Aim: find the biaxial strain in the (0001) plane at which GaIn3Se3S (P3m1) has a minimum direct gap of 0.75 eV (tolerance 0.02 eV). Method: PBE+D3(BJ), run in GPAW. The available settings are -2.4, -1.6, -0.8 and 0 %. No runs are possible between or beyond them.

The first calculation, at 0 %, comes out at 0.44 eV. A value below the target at the end of the range leaves only one direction open. The run with -0.8 % comes next and gives 0.59 eV. A straight line through the last two runs reaches the target at about -1.65 %. Nearest available setting is -1.6 %, which gives 0.74 eV. Inside the tolerance, so search finished. Total: three runs.

The runs, tabulated in the order they were performed:

| strain (%) | minimum direct gap (eV) |
|---|---|
| 0 | 0.44 |
| -0.8 | 0.59 |
| -1.6 | 0.74 |